Search among crystals of four elements for a crystal with a given minimum direct gap

Calculations with LDA in GPAW were run on one candidate at a time to find which of 11 crystals of four elements had a minimum direct gap of 1.20 eV, within 0.04 eV. The geometries had been relaxed with a different method, PBE+D3(BJ), prior to these calculations.

The table below gives the known mean atomic mass of each candidate.

| candidate | structure | mean atomic mass (u) |
|---|---|---|
| MgZnSn2O4 | P4mm | 49 |
| Mo4Te2Se5S | Pm | 89 |
| Cd2Hg2I5Cl3 | Pmm2 | 114 |
| NaNbSb2O6 | P4mm | 46 |
| K2CaH2Cl2 | P4/mmm | 27 |
| ZrHfSe3S | Pm | 90 |
| GeSnBi4Te8 | Cm | 146 |
| W3MoSe4S4 | Pm | 91 |
| WMoTeS3 | Pmn2_1 | 84 |
| SnPbAsP | R3m | 108 |
| W3MoSe2S6 | Cm | 83 |

In earlier results for crystals of four elements, a smaller minimum direct gap was mostly found where the mean atomic mass was higher. This trend guided the search.

The first calculation, for W3MoSe2S6, gave 1.42 eV. Being too high, the value called for a crystal with a higher mean atomic mass. W3MoSe4S4, at 91 u, was chosen and gave 1.15 eV. A straight line through the last two results put the target at a mean atomic mass of about 90 u. Of the remaining candidates, ZrHfSe3S came nearest, with 90 u, and it gave 0.40 eV. The result for ZrHfSe3S did not follow the rule of thumb and moved away from the target. Mean atomic mass was evidently not all that mattered, and further candidates were calculated. Being too low, the value called for a crystal with a lower mean atomic mass. WMoTeS3, at 84 u, was chosen and gave 1.19 eV. With a result within the tolerance around the target of 1.20 eV, this crystal was taken as the match after four runs.